We search 9 crystals of four elements for one with a volume per atom of 17.851 Å³, give or take 0.500 Å³, running r2SCAN in VASP for one candidate at a time. The table below gives the mean atomic mass, known in advance, for each candidate.

| candidate | structure | mean atomic mass (u) |
|---|---|---|
| CsLuBr2Cl2 | R3m | 89.76 |
| Cs2SnPbF6 | P4/mmm | 70.57 |
| Y2ScInN4 | Cmme | 49.20 |
| In4Cu4Se5S3 | Imm2 | 75.28 |
| BaHfSO2 | P4/mmm | 75.98 |
| YScAl2N4 | Cmmm | 30.48 |
| Ba2HgB2O6 | R-3m | 53.90 |
| VIrRuGe | P4mm | 104.22 |
| YSc2GaN4 | Cm | 38.07 |

The choice follows a trend from earlier results: in crystals of four elements, the mean atomic mass and volume per atom mostly rise together, so a higher mean atomic mass points to a larger volume per atom.

First candidate: YSc2GaN4. Its volume per atom comes out at 11.934 Å³. Below target, so a higher mean atomic mass is next: Y2ScInN4 (49.20 u) gives 13.422 Å³. The linear estimate from the last two results points to a mean atomic mass near 82.33 u. The closest remaining candidate is BaHfSO2, at 75.98 u. Result: 17.948 Å³. That settles it. This crystal is the one sought, found after three runs.